Search over strain along [100] under uniaxial stress for a set uniaxial stress in Ba2HfTiO6 (Pmm2)

This entry looks for the strain along [100] under uniaxial stress at which Ba2HfTiO6 (Pmm2) has a uniaxial stress of 4.2 GPa, within 0.5 GPa. The runs use PBE in VASP. The settings that can be computed are -2, -1, +1 and +2 %.

First run: 2.3 GPa at +1 %. The last result was too low. The choice of the next setting follows from the fact that more stretching needs more tensile stress. That setting is +2 %. It yields 4.4 GPa. The search ends here, after two runs. The result is within the tolerance.